**Pressure and the minimum direct gap of ZnGeO3 (R-3)**

Calculations with HSE06@PBE in GPAW were run to find the pressure that brings the minimum direct gap of ZnGeO3 (R-3) to 4.593 eV, within 0.010 eV. Geometries come from an earlier relaxation with PBEsol. For this search, the permitted settings are 0, 1.5, 3 and 4.5 GPa and no others.

With the first setting, 0 GPa, the value is 4.475 eV. A value that is too low, from a first run at an extreme setting, leaves settings on one side only. Next in line was 3 GPa, which gave 4.624 eV.

At 1.5 GPa, between 0 GPa and 3 GPa, where the target is bracketed, the value is 4.550 eV. Although 4.593 eV lies between the results for 1.5 GPa and 3 GPa, two neighbouring settings, neither is within the tolerance, and the search stops without a match. The nearer is 3 GPa, giving 4.624 eV. Linear interpolation between them reaches the target at about 2.4 GPa.

Listed in the following table are all runs, in the order they were made.

| pressure (GPa) | minimum direct gap (eV) |
|---|---|
| 0 | 4.475 |
| 3 | 4.624 |
| 1.5 | 4.550 |